This search goes through 10 crystals of space group R-3m that contain chlorine to find a formation energy of -1.2939 eV/atom within 0.0400 eV/atom. The calculations use r2SCAN in GPAW 26.7.0, one candidate at a time.

Previous calculations give the mean nearest-neighbour distance of all candidates. They are shown in the following table.

```json
[
  {"candidate": "Cs2ClF", "mean nearest-neighbour distance (Å)": 3.16},
  {"candidate": "Li2HCl", "mean nearest-neighbour distance (Å)": 2.32},
  {"candidate": "KICl2", "mean nearest-neighbour distance (Å)": 2.79},
  {"candidate": "Ba2NCl", "mean nearest-neighbour distance (Å)": 2.94},
  {"candidate": "RbICl2", "mean nearest-neighbour distance (Å)": 2.82},
  {"candidate": "CsICl2", "mean nearest-neighbour distance (Å)": 2.84},
  {"candidate": "Cu2H3ClO3", "mean nearest-neighbour distance (Å)": 1.33},
  {"candidate": "CsNaCl2", "mean nearest-neighbour distance (Å)": 3.04},
  {"candidate": "Ba2PCl", "mean nearest-neighbour distance (Å)": 3.24},
  {"candidate": "Cs2BrCl", "mean nearest-neighbour distance (Å)": 3.55}
]
```

Earlier results are available for crystals of space group R-3m that contain chlorine. They show that the formation energy mostly falls as the mean nearest-neighbour distance rises, so a larger mean nearest-neighbour distance points to a lower formation energy. This guides the selection. Starting with Li2HCl, the result is -1.1651 eV/atom. The result is above the target. A larger mean nearest-neighbour distance is chosen next: KICl2, with 2.79 Å, which gives -1.2547 eV/atom. The crystal therefore meets the target. No further candidates were examined.